Finding the pressure that gives Cu3AgO2 (R-3m) a target volume per atom

For Cu3AgO2 (R-3m) we ask which pressure gives a volume per atom of 13.7 Å³ within 0.1 Å³. The answer comes from a series of vdW-DF-cx calculations carried out in SIESTA 5.4.2. Keep in mind that runs are possible only at 0, 4, 8 and 16 GPa.

Our first calculation is at 8 GPa. It gives 13.0 Å³. The current value is too low, and since pressure lowers the volume per atom, we choose 4 GPa for the next run. It yields 13.5 Å³. The direction was right, the step too short. At 0 GPa, further on, the result is 14.1 Å³. No available setting meets the target. The neighbouring settings 0 GPa and 4 GPa bracket 13.7 Å³, yet neither result is within the tolerance. We keep 4 GPa as the closest, with 13.5 Å³, and note that a straight line between the two results crosses 13.7 Å³ at about 2.7 GPa.